For AlGa4N5 (I-4m2), we search for the biaxial strain in the (100) plane that yields an in-plane stress of 2.5 GPa within 0.6 GPa, running SevenNet-l3i5 calculations in SevenNet. Runs are available at -1.5, -0.75, +0.75 and +1.5 % and at no other settings.

The first run, at +1.5 %, gives 5.5 GPa. The search now has a value that is too high. Because more stretching needs more tensile stress, it turns to +0.75 %, and this run produces 2.8 GPa. The value now falls within the tolerance, which ends the search after two runs.